### Setting the strain along [001] under uniaxial stress to match a wanted transverse strain for NbNO (P2_1/c)

At what strain along [001] under uniaxial stress does NbNO (P2_1/c) reach a transverse strain of -0.3 %, to within 0.1 %? To find out, we run PET-MAD-S 1.6 calculations in UPET 0.3.1 at several settings. Only the following settings are available for runs: -3, -1.5, +1.5 and +3 %.

We start at -3 % and get 0.7 %.

We know that a crystal that is stretched in one direction usually shrinks across it. With the current value too high, the workflow steps to +1.5 % and obtains -0.3 %.

That is close enough to -0.3 %, and the search ends after two runs.